We want to find the biaxial strain in the (001) plane at which the mean nearest-neighbour distance of NbV4Si3 (I4/mcm) comes to 2.475 Å, to within 0.003 Å, and use PBEsol calculations in VASP for this purpose. The calculations can only be run at the following settings: 0, +1.2, +2.4 and +3.6 %.

The first run, at 0 %, gives 2.439 Å. As stretching a crystal usually moves its atoms apart, and the present value is too low, the search moves towards +2.4 %. With this setting we obtain 2.473 Å. This is within the tolerance of the target, so the search ends here.